# Crystals of space group I-42d screened for a target elastic constant C33

We search 12 crystals of space group I-42d for an elastic constant C33 of 92.24 GPa, within 3.00 GPa. Each candidate needs its own calculation. These use PBEsol in the unnamed code. Previous calculations provide the mean nearest-neighbour distance for all candidates. They are listed in the following table.

<table>
<tr><th>candidate</th><th>mean nearest-neighbour distance (Å)</th></tr>
<tr><td>AlInP2</td><td>2.412</td></tr>
<tr><td>ZnGeAs2</td><td>2.438</td></tr>
<tr><td>LiAlTe2</td><td>2.650</td></tr>
<tr><td>MgHgS2</td><td>2.469</td></tr>
<tr><td>LiGaTe2</td><td>2.648</td></tr>
<tr><td>LiInTe2</td><td>2.744</td></tr>
<tr><td>TlAgSe2</td><td>2.619</td></tr>
<tr><td>MgSiN2</td><td>1.839</td></tr>
<tr><td>LiInS2</td><td>2.429</td></tr>
<tr><td>TlCuTe2</td><td>2.633</td></tr>
<tr><td>InAlSb2</td><td>2.705</td></tr>
<tr><td>AlInAs2</td><td>2.502</td></tr>
</table>

Earlier results for crystals of space group I-42d show a trend. Those with a larger mean nearest-neighbour distance mostly have a lower elastic constant C33. We use this to choose the next candidate. TlAgSe2 is calculated first. Its elastic constant C33 is 59.72 GPa. We are below the target. Next is ZnGeAs2, with a smaller mean nearest-neighbour distance of 2.438 Å. Its result is 104.35 GPa. Draw a straight line through the last two points. It meets the target at a mean nearest-neighbour distance of about 2.487 Å. We take AlInAs2, with 2.502 Å, which gives 93.12 GPa. The result is close enough to the target. This crystal is the answer.